A band gap target and a screen of crystals of space group Pmma that contain oxygen

Among 8 crystals of space group Pmma that contain oxygen, which one reaches a band gap of 4.7 eV, within 0.2 eV? Candidates are calculated one by one with LAK in VASP. All calculations start from structures already relaxed with PBE. Each candidate's mean atomic mass is already available and listed here.

```
candidate  mean atomic mass (u)
TiWO5                      44.5
SiGeO4                     27.5
InCu3O2                    56.2
WGeO5                      48.1
CaPbO2                     69.8
BaSrZr2O6                  50.3
SnSiO4                     35.1
InAg3O2                    78.4
```

For crystals of space group Pmma that contain oxygen, earlier results suggest that a higher mean atomic mass usually comes with a smaller band gap, so the choice follows that trend.

1. I began with TiWO5 and got a band gap of 0.6 eV.
2. With the last result too low, SiGeO4 follows (mean atomic mass 27.5 u, which is lower), and it gives 4.6 eV.

It falls within the tolerance, so the crystal has been found.